For WSe2 (P6_3/mmc), a minimum direct gap of 1.55 eV is targeted, with a tolerance of 0.01 eV. The biaxial strain in the (0001) plane is varied, and each setting is calculated with LDA in GPAW. The crystal structures had been relaxed with PBE+D3(BJ) before these calculations. Only the settings -1, -0.5, 0, +0.5 and +1 % are accessible in the calculations.

The first run, at −0.5 %, gives 1.61 eV. The result lies above the target. To find the direction, a second run follows at +0.5 %, giving 1.49 eV. A linear estimate from the last two results points to about 0.00 %. The run at 0 %, the closest available setting, gives 1.55 eV. At 0 %, the value 1.55 eV lies within the tolerance. The search ends after three runs.

All runs are collected in the following table. They appear in the order in which they were carried out.

| strain (%) | minimum direct gap (eV) |
|---|---|
| −0.5 | 1.61 |
| 0.5 | 1.49 |
| 0 | 1.55 |